The aim of this part of the work was to locate the pressure for which the band gap of Sn3Se4S2 (R3) equals 0.54 eV within a tolerance of 0.01 eV. The calculations were carried out with RPBE+D3(BJ) in PySCF. The crystal structures used in these calculations had been relaxed beforehand with PBE+D3(BJ). Since runs are possible only at 0, 0.5, 1, 1.5 and 2 GPa, the answer is restricted to these values.

The first calculation, at 0 GPa, gives 0.61 eV. With the first run at the edge of the range giving too high a value, the search could continue in one direction only, and the run at 1 GPa then gave 0.47 eV. A straight line through the last two results reaches the target at about 0.50 GPa. The nearest available setting is 0.5 GPa, which gives 0.54 eV. The result is thus within the tolerance, and the search concluded after three runs in total.

The table below lists all of the runs described above in the order in which they were performed.

```
pressure (GPa)  band gap (eV)
0                        0.61
1                        0.47
0.5                      0.54
```